# Screening crystals that contain silicon for a particular minimum direct gap

The task is to find, among 12 crystals that contain silicon, one whose minimum direct gap equals 3.3 eV to within 0.1 eV. Candidates are calculated one after another with PBE, using GPAW.

Each candidate's volume per atom is known from earlier work of this kind and is shown in the following table.

```
candidate    structure  volume per atom (Å³)
HfSiGe2N4O2         P1                15.256
Si3GeC4           P3m1                10.991
NaLiSiH6         F-43m                 9.710
Si3P4             P6_3                21.804
ZnSiS3             R3c                17.328
Si4Ge             C2/m                21.116
CdSiP2           I-42d                21.663
Ru4Si3Ge            R3                13.636
SnSiO4              P2                15.831
Si4Ge3Sn            Cm                23.379
Si5Ge             P2/m                21.015
Si13Ge3             Pm                21.083
```

The choice of candidates is guided by a trend seen in earlier results for crystals that contain silicon, in which a larger volume per atom is mostly accompanied by a smaller minimum direct gap.

For Si4Ge, the first crystal examined, the result is 0.9 eV.

With the value below the target, Si3GeC4 is chosen for its smaller volume per atom of 10.991 Å³. Its result is 3.3 eV.

This crystal fulfils the requirement, and no further candidates need to be examined.